Which of 10 crystals of space group P2/m has a density of 2.561 g/cm³, within 0.400 g/cm³? We calculate the density for one candidate at a time with PBEsol in VASP 6.6.1.

For guidance, the table below gives the known mean atomic mass of every candidate.

```
candidate   mean atomic mass (u)
NiAu2Pt                      162
ZrWMo2N4                      65
Hf4BNO2                       96
NiCu                          61
AlSbP2Cl2                     47
CoCuAg2                       85
Si5C                          25
HfSiSn2O8                     48
Ti3VAl6Ni2                    39
Al5CoCu3                      43
```

The choice is guided by earlier results for crystals of space group P2/m: those whose mean atomic mass is higher mostly have a density that is higher.

The search opens with AlSbP2Cl2, and its density is 3.548 g/cm³. Since the result is above the target, the next candidate should have a lower mean atomic mass. We pick Ti3VAl6Ni2 (39 u), which gives 4.634 g/cm³. The outcome for Ti3VAl6Ni2 runs against the rule of thumb, so the mean atomic mass cannot be all that matters. We proceed with the remaining candidates. With the result above the target, we try Si5C, whose mean atomic mass of 25 u is lower. Its result is 2.584 g/cm³. That settles it: this is the crystal the search set out to find.